Among 9 crystals of four elements I want to find one with a minimum direct gap of 0.970 eV, within 0.050 eV. The minimum direct gap is computed with GLLB-SC in GPAW for one candidate after another. Before these calculations, the structures had been relaxed with another method, namely rev-vdW-DF2.

What I have to start with is the mean atomic mass of each candidate, listed below.

```
candidate,structure,mean atomic mass (u)
GeSnTeSe,P2_1/m,99.5
ZnGeSn2O4,Cm,54.9
GeSnSeS,P2_1/m,75.6
W3MoTe3Se5,P3m1,118.8
WMoTe3Se,P3m1,123.6
Sn2BiSb3Te8,Pm,130.9
SnBi2Sb2Te7,P3m1,139.4
W2Mo2TeSe7,Pm,103.3
W3MoSe4S4,Pmm2,91.0
```

Earlier results for crystals of four elements show that those with a higher mean atomic mass mostly have a smaller minimum direct gap. I use this to guide my choice.

Starting with GeSnSeS, I get 1.560 eV. That is too high, so I turn to a crystal with a higher mean atomic mass: GeSnTeSe, at 99.5 u. It gives 0.818 eV. A linear estimate from the last two runs gives a mean atomic mass of about 94.6 u. The closest candidate still available is W3MoSe4S4, at 91.0 u, and it comes out at 0.991 eV. This is close enough to the target of 0.970 eV, so I stop here with this crystal after three runs.